We sought the pressure at which the minimum direct gap of Cu2O (Pn-3m) reached 0.75 eV to within 0.01 eV, using PBEsol calculations in Quantum ESPRESSO. The search was limited to the settings for which runs were possible, namely 0, 3, 6 and 9 GPa.

At 0 GPa, the first result was 0.60 eV. With the first run at one end of the range and its value too low, the remaining settings all lay on one side. We ran 3 GPa next and obtained 0.65 eV. A straight line through the last two runs reached the target at about 9.0 GPa. The nearest available setting was 9 GPa, which gave 0.75 eV. This met the target of 0.75 eV within the tolerance after three runs in total.